**Adjusting biaxial strain in the (001) plane to reach a target volume per atom for CdAs2 (I4_122)**

We sought the biaxial strain in the (001) plane at which the volume per atom of CdAs2 (I4_122) reaches 25.22 Å³, within 0.04 Å³, using PBE+D3 calculations in CP2K 2026.2. Runs are available at -2.4, -1.6, -0.8 and 0 % and at no other settings.

At 0 %, the calculated value is 25.44 Å³. Given that stretching a crystal usually gives it more volume, and that the value found so far is too high, the search continues at -0.8 %. The result there is 25.21 Å³. This lies within the tolerance, and the search ends here. Exactly 25.22 Å³ would be expected near -0.765 %, as estimated by interpolation between the runs.